The question here is which of 12 crystals that contain strontium has a longitudinal speed of sound of 4.969 km/s, within 0.100 km/s. We calculate the longitudinal speed of sound for one candidate at a time with PET-OMat-S in UPET 0.3.1. For each candidate the mean atomic mass is already available:

| candidate | structure | mean atomic mass (u) |
|---|---|---|
| SrCd3O4 | Pm-3m | 61.1 |
| SrHfSb2Te2 | P4mm | 127.5 |
| Ba3Sr3Zn2N6 | P-6 | 63.5 |
| SrMgO2 | Pnma | 36.0 |
| SrCaO2 | P4/mmm | 39.9 |
| Sr3As2 | Fdd2 | 82.5 |
| SrMg2AsP | P3m1 | 48.4 |
| SrAuH3 | cubic perovskite | 57.5 |
| Sr2Mg3CdBi2Sb2 | Cm | 102.2 |
| SrLiAs | P-6m2 | 56.5 |
| SrNi2O3 | Cmmm | 42.2 |
| SrMnPb2 | I4/mmm | 139.2 |

For crystals that contain strontium, earlier results suggest that the mean atomic mass and the longitudinal speed of sound tend to move in opposite directions: a higher mean atomic mass mostly means a lower longitudinal speed of sound. That guides which candidate to try.

The first candidate, SrCaO2, gives 6.512 km/s.

To bring the value down, we choose a crystal with a higher mean atomic mass, namely Sr3As2 (82.5 u). The result is 3.482 km/s.

A linear estimate from the last two results points to a mean atomic mass of roughly 61.6 u. The closest remaining candidate is SrCd3O4, at 61.1 u, which gives 5.012 km/s.

This crystal meets the target of 4.969 km/s within the tolerance, and the search ends.